Search among crystals that contain aluminium for a target elastic constant C33

The elastic constant C33 was to come to 71.7 GPa, within 3.0 GPa, for one of 13 crystals that contain aluminium. The candidates were calculated singly with PBE+D3 in CP2K. For each candidate the volume per atom was known from earlier calculations, as listed in the following table.

```
candidate   structure  volume per atom (Å³)
Al3SbAsP         P3m1                 24.31
AlIn3SbAs3       P3m1                 29.27
AlInCu2Te4        I-4                 28.94
InAlSb2           R3m                 32.68
Al2AsP            R3m                 21.87
Al3AsP2          P3m1                 21.41
AlGa2As2P       I-4m2                 22.41
AlInBi2           R3m                 36.00
Al3As2P          P3m1                 22.27
AlTlAsP          P3m1                 25.39
AlInP2            R3m                 23.19
Al2SbAs           R3m                 26.33
Al2TeSe2         R-3m                 23.62
```

For crystals that contain aluminium, a larger volume per atom had mostly gone with a lower elastic constant C33 in earlier results, and this was used to decide which candidate to try. The first candidate was Al3As2P, with an elastic constant C33 of 150.0 GPa. The value was above the target. A larger volume per atom was needed, and InAlSb2, at 32.68 Å³, gave 89.0 GPa. From the last two results, a linear estimate placed the target near a volume per atom of 35.63 Å³. The candidate closest to this, AlInBi2 with 36.00 Å³, gave 70.7 GPa. Its result matched 71.7 GPa within the tolerance, which made it the crystal looked for.